Using PBE+D3(BJ) in CP2K, we searched among 11 crystals that contain arsenic for one whose effective electron mass is 0.21 mₑ, allowing a deviation of 0.01 mₑ, and calculated the candidates one by one.

The minimum direct gap of each candidate is known from earlier calculations and is listed in the table below.

\begin{tabular}{lr}
\hline
candidate & minimum direct gap (eV) \\
\hline
As2O3 (P-3m1) & 1.7 \\
Al3Ga3SbAs5 (Cm) & 0.5 \\
Al5Sb4As (R3m) & 0.5 \\
AlBSbAs (R3m) & 1.3 \\
BAs (zinc blende) & 3.3 \\
Al5Sb3AsP (R3m) & 0.4 \\
LiAsO2 (R-3m) & 1.6 \\
AlB3As4 (P-6m2) & 0.4 \\
Al2SbAs (R3m) & 0.5 \\
AlBAs2 (P-4m2) & 0.8 \\
AlGaSbAs (R3m) & 0.4 \\
\hline
\end{tabular}

For crystals that contain arsenic, previous results indicate that the effective electron mass tends to be larger where the minimum direct gap is larger, and the choice of the next candidate followed this trend.

1. The search opened with BAs, which gave 0.29 mₑ.
2. That was higher than wanted, so the search continued with As2O3, which has a smaller minimum direct gap at 1.7 eV. Its result was 0.29 mₑ.
3. Since the value lay above the target, the next candidate was AlBSbAs, which has a smaller minimum direct gap of 1.3 eV, and its calculation returned 0.32 mₑ.
4. With AlBSbAs, the result moved away from the target instead of toward it, a reminder that the minimum direct gap does not decide everything. The search continued. Since the value lay above the target, the next candidate was Al5Sb3AsP, which has a smaller minimum direct gap of 0.4 eV, and its calculation returned 0.13 mₑ.
5. A linear estimate from the latest two points places the target at a minimum direct gap of about 0.8 eV, and AlBAs2, whose minimum direct gap of 0.8 eV is closest among those left, gave 0.22 mₑ.

This is the crystal that was sought, so the search ended here after five runs.